Crystals of space group P-4m2: identification of a crystal with a specified lattice thermal conductivity at 300 K

Target: lattice thermal conductivity at 300 K of 8.99 W/(m K), within 1.00 W/(m K), among 10 crystals of space group P-4m2. Method PET-OMat-S+D3(BJ), program UPET, one candidate per run. Earlier calculations give the transverse speed of sound of all candidates. They are collected in the following table.

| candidate | transverse speed of sound (km/s) |
|---|---|
| Ga2AsP | 3.05 |
| YGaN2 | 2.51 |
| Zn3CdO4 | 2.25 |
| YScN2 | 2.96 |
| AlGaIn2Sb4 | 2.00 |
| CuInS2 | 2.24 |
| AlGaIn2As4 | 2.42 |
| YInN2 | 2.34 |
| AlInAs2 | 2.54 |
| AlGaIn2P4 | 2.99 |

In earlier results for crystals of space group P-4m2, the lattice thermal conductivity at 300 K is mostly higher where the transverse speed of sound is higher. This was taken as a guide for the search among crystals of space group P-4m2.

1. The search begins with YGaN2, which gives 23.76 W/(m K).
2. Since the result is too high, AlGaIn2Sb4 follows, its transverse speed of sound being lower at 2.00 km/s. It gives 9.43 W/(m K).

This result meets the target of 8.99 W/(m K), so the crystal sought has been found, after two runs.